Solving for biaxial strain in the (0001) plane: the density of ScInN2 (R-3m)

At which biaxial strain in the (0001) plane does the density of ScInN2 (R-3m) reach 6.283 g/cm³, within 0.007 g/cm³? PBE calculations in Quantum ESPRESSO 7.5 answer this. Runs are possible at -0.5, 0, +0.5 and +1 %, and at no other setting.

We start at 0 % and obtain 6.382 g/cm³. The current result is too high. We use the fact that stretching a crystal usually lowers its density and choose +1 % as the next setting. This run gives 6.287 g/cm³. We accept this result, since it falls within the tolerance around the target 6.283 g/cm³. The search ends after two runs.